At which pressure does the c-axis Drude plasma energy of MoC (WC type) come to 4.115 eV, within 0.010 eV? This is answered by PBEsol calculations carried out in ABINIT 10.8.3. Only 0, 5, 10, 15 and 20 GPa are supported as settings for new runs.

At 10 GPa, a value of 4.069 eV is obtained.

Since the result is too low and one run does not show the direction, 15 GPa is tried next. The result is 4.118 eV. The target of 4.115 eV is thus met within the tolerance, and the search is concluded after two runs.